### Picking a crystal from crystals of space group Pmm2 by its effective electron mass

Which of 10 crystals of space group Pmm2 had an effective electron mass of 0.724 mₑ, within 0.030 mₑ? To find out, we calculated the effective electron mass of one candidate at a time, using r2SCAN in the unnamed code.

The following table shows the band gap for each candidate, taken from earlier calculations.

\begin{tabular}{lr}
\hline
candidate & band gap (eV) \\
\hline
ZrHfSn2O8 & 3.568 \\
ZrHf2SnO8 & 3.207 \\
MnCd3Se4 & 1.216 \\
TaPb2BiO6 & 1.752 \\
MnCd3Te4 & 1.459 \\
Ca2TaBiO6 & 1.835 \\
Zn3CdO4 & 0.684 \\
MnCd3S4 & 1.578 \\
RbYSeO & 1.198 \\
Ga6Sb5P & 0.298 \\
\hline
\end{tabular}

From earlier results we knew that, for crystals of space group Pmm2, the effective electron mass mostly rose with the band gap. So when we needed a larger effective electron mass, we looked at candidates with a larger band gap.

Our first calculation was for MnCd3Te4, which gave 0.147 mₑ.

The last value was too low, so we looked for a larger band gap. With 1.835 eV, Ca2TaBiO6 fit, and it gave 2.223 mₑ.

We drew a straight line through the last two results. It reached the target at a band gap of about 1.564 eV, so we took MnCd3S4, the closest remaining candidate at 1.578 eV. It gave 0.209 mₑ.

The last two results defined a straight line, which met the target at a band gap of about 1.644 eV. We chose TaPb2BiO6 (1.752 eV) as the closest match and obtained 0.573 mₑ.

After four runs, the search ended without finding the crystal. The results, together with the rule we followed, put its band gap between 1.752 eV and 1.835 eV. None of the remaining candidates lay in that window. The nearest value we obtained was 0.573 mₑ, for TaPb2BiO6.